Using PET-OMAD-S in UPET, the longitudinal speed of sound of 11 crystals of space group I4/mmm is calculated one candidate at a time until one lies within 0.200 km/s of 6.435 km/s.

For all candidates, the mean atomic mass is known in advance:

| candidate | mean atomic mass (u) |
|---|---|
| Sc2AlN3 | 26.49 |
| ScCo2Si2 | 43.80 |
| BaZn2P2 | 66.01 |
| La2Bi | 162.27 |
| LaRu2Si2 | 79.44 |
| YCo2Si2 | 52.59 |
| CaNi2Si2 | 42.73 |
| Hf2Au | 184.65 |
| LaCo2Si2 | 62.59 |
| Cs3KI2Cl2 | 95.32 |
| SrAl4 | 39.11 |

Since earlier results for crystals of space group I4/mmm mostly pair a higher mean atomic mass with a lower longitudinal speed of sound, the candidates are chosen accordingly.

Starting with Cs3KI2Cl2, the result is 2.481 km/s. This is too low, so a crystal with a lower mean atomic mass is next: Sc2AlN3, with a mean atomic mass of 26.49 u. It gives 10.040 km/s. From a straight line through the two latest results, the target corresponds to a mean atomic mass of roughly 59.32 u. Among the remaining crystals, LaCo2Si2 (62.59 u) is closest. Its result is 5.927 km/s. A linear estimate from the last two results places the target near a mean atomic mass of 58.13 u. The closest remaining candidate is YCo2Si2, at 52.59 u, with 6.758 km/s. The search produced no match. Its rule and the results obtained narrow the required mean atomic mass to between 52.59 u and 62.59 u, and no candidate still untested lies in that range. Of the crystals computed, YCo2Si2 gave the closest value, 6.758 km/s.